At what share of Ta replaced by Nb does the mean nearest-neighbour distance of Ta2O5 (Cm) come to 1.930 Å, within 0.001 Å? The runs below, done with r2SCAN in the unnamed plane-wave code, answer this. I should say that runs are possible at 0, 16.7, 50, 83.3 and 100 % and at nothing in between.

The first run, at 0 %, gave 1.934 Å.

Next comes 16.7 %, with a result of 1.930 Å. The reason for this choice is that the first run, at an end of the available settings, gave a value that was too high, which leaves only one side open. This result is close enough to 1.930 Å, so no further runs are needed. The search took two runs in total.